### Finding the share of N replaced by O at which Si5SnN8 (Pm) reaches a target lattice parameter b

The question addressed here is which share of N replaced by O brings the lattice parameter b of Si5SnN8 (Pm) to 2.974 Å, to within 0.001 Å, and it is answered by a series of r2SCAN calculations with VASP 6.6.1. The setup permits computations at 0, 4.17, 6.25 and 12.5 %, and no further settings are included in the series.

We begin at 4.17 %, where the calculation yields 2.977 Å. Because the value is too high and the direction of the change is not yet known, a second calculation is carried out at 0 %, giving 2.985 Å.

From a straight line through the last two points, the target should lie at about 5.7 %. The closest setting that can be used is 6.25 %, which yields 2.974 Å. That is close enough to the target, so the search stops at this point, having taken three runs.